### Finding the strain along [111] under uniaxial stress for a target transverse strain in CsPbBr3 (cubic perovskite)

We look for the strain along [111] under uniaxial stress at which CsPbBr3 (cubic perovskite) has a transverse strain of 0.3 %. A deviation of up to 0.1 % is accepted. The calculations use r2SCAN in GPAW. Calculations are available only at -1.6, -0.8, +0.8 and +1.6 %.

We begin with a run at +0.8 %. This gives -0.3 %. At this point the value is too low. The relevant fact is that a crystal that is stretched in one direction usually shrinks across it. This points to -1.6 % as the next setting. The run gives 0.6 %. The last two runs define a straight line. That line meets the target at about -0.80 %. The next run is at the nearest available setting, -0.8 %, and gives 0.3 %. This is within the tolerance of the target. The search stops here.